Minimum direct gap across crystals that contain antimony: locating a wanted value

This search goes through 9 crystals that contain antimony to find one whose minimum direct gap is 0.583 eV, within 0.070 eV. Candidates are run one at a time with vdW-DF-C09 in SIESTA. The crystal structures were relaxed beforehand with PBEsol, a different method from the one used for these values.

We already have the mean atomic mass for all candidates, as listed here.

| candidate | structure | mean atomic mass (u) |
|---|---|---|
| RbMnSb | P4/nmm | 87.4 |
| CsMnSb | P4/nmm | 103.2 |
| Li6SbAs | R-3m | 29.8 |
| AlGa2SbAs2 | Pmn2_1 | 73.0 |
| TaNbSb2O10 | Pm | 48.4 |
| CdPbSb4O12 | P-31m | 55.5 |
| SrPbSb4O12 | P-31m | 54.1 |
| MgPbSb4O12 | P-31m | 50.6 |
| Al8SbAs7 | Pm | 53.9 |

Among crystals that contain antimony, a higher mean atomic mass has mostly gone with a smaller minimum direct gap in earlier results, and the search uses this to choose the next candidate. For the first candidate, TaNbSb2O10, the calculation gives 1.375 eV. Since the value is too high, we pick AlGa2SbAs2, whose mean atomic mass is higher at 73.0 u. The calculation gives 0.565 eV. Since this matches 0.583 eV within the tolerance, the search ends with this crystal.